Finding a crystal with a target band gap among crystals of three elements

This search runs through 14 crystals of three elements, one evGW0@r2SCAN calculation in VASP 6.6.1 at a time, until a band gap of 4.71 eV, within 0.20 eV, turns up. A prior relaxation with r2SCAN fixes the crystal structures used here. The search can draw on the mean atomic mass, known for all candidates and listed below.

```
candidate	structure	mean atomic mass (u)
HfTi7O16	P1	32
ZrHf3O8	Cmmm	63
ScIn3C3	P6_3/mmc	61
Ta3NbO10	Cm	57
AlGaO3	R3c	29
AlGa3O6	R3	33
GaBP2	P3m1	36
TiRuTe	half-Heusler	92
LiGaSe2	I-42d	59
AlGa7N8	P3m1	39
Li2ZrF6	P-31m	24
GaAlN2	Pmc2_1	31
B2SbAs	Cm	55
PbZrO3	cubic perovskite	69
```

The search draws on a trend in earlier results for crystals of three elements. Those with a higher mean atomic mass mostly show a smaller band gap. The first candidate is ScIn3C3, and its band gap comes out at 0.88 eV. That is too low, so we pick a crystal with a lower mean atomic mass: GaBP2, with 36 u. It gives 1.04 eV. Too low. We turn to Li2ZrF6, whose mean atomic mass is lower at 24 u, and obtain 11.79 eV. The last two results, joined by a straight line, suggest a mean atomic mass of about 32 u. Among those left, HfTi7O16 (32 u) fits best. Its result is 4.21 eV. A straight line through the last two results puts the target at a mean atomic mass of about 31 u. Of the remaining candidates, GaAlN2 comes nearest with 31 u, and it gives 4.80 eV. The result meets the target of 4.71 eV, so this crystal is the answer.